### Screening of crystals of space group C2/m for a specified formation energy

We require a crystal, from 13 crystals of space group C2/m, whose formation energy is -1.83 eV/atom (tolerance 0.06 eV/atom). Each candidate is calculated in turn with VASP 6.6.1 at the r2SCAN level.

Values of mean nearest-neighbour distance from earlier calculations are available for all candidates and are given here.

\begin{tabular}{lr}
\hline
candidate & mean nearest-neighbour distance (Å) \\
\hline
TiRuBi2O6 & 2.0337 \\
NbWSi2Ge2 & 2.6681 \\
TaFeO4 & 1.9085 \\
Na6HgSn2 & 3.0331 \\
Cd3Os4Si3 & 2.5155 \\
Sc3Al2N5 & 2.0784 \\
YCN & 1.6999 \\
ScCN & 1.6335 \\
Na6CdSn2 & 3.0412 \\
FeRuBi2O6 & 2.0294 \\
TiTa2Al9 & 2.6975 \\
ThCN & 1.9955 \\
Pb8Se5S3 & 3.0257 \\
\hline
\end{tabular}

Earlier results for crystals of space group C2/m show that those with a larger mean nearest-neighbour distance mostly have a higher formation energy. This guides the choice of candidates.

Starting with Na6CdSn2, the formation energy comes out at -0.24 eV/atom.

Since the value is too high, the search moves to a smaller mean nearest-neighbour distance and takes TaFeO4 (1.9085 Å), which yields -2.50 eV/atom.

The last two results, joined by a straight line, point to a mean nearest-neighbour distance of about 2.2443 Å. Sc3Al2N5, with 2.0784 Å, is the closest remaining candidate and gives -1.80 eV/atom.

This crystal meets the requirement, and no further candidates need checking.